### Lattice parameter a of TaNbCN (P3m1) as a function of pressure

The pressure is varied until the calculated lattice parameter a of TaNbCN (P3m1) comes within 0.0010 Å of 2.9902 Å. All runs use PBEsol in GPAW 26.7.0. Results may be obtained at 0, 2.5, 5 and 7.5 GPa, but not at intermediate or other settings.

The initial run is made at 0 GPa and gives 3.0079 Å. At this stage the result was too high. It is known that pressure usually shortens the lattice parameters. Accordingly, the search moved to 2.5 GPa, where the calculated value was 3.0005 Å. Drawing a straight line through the two latest results gives about 6.0 GPa for the target. The run is made at 5 GPa, the nearest available setting, and yields 2.9933 Å. Since the last step moved toward the target without reaching it, the setting is taken further, to 7.5 GPa, giving 2.9862 Å. For 5 GPa the result was 2.9933 Å, the closest obtained to the target of 2.9902 Å. It nevertheless lies outside the tolerance, as does the result for the other neighbouring setting, and no setting between 5 GPa and 7.5 GPa is available. Linear interpolation between them gives about 6.1 GPa.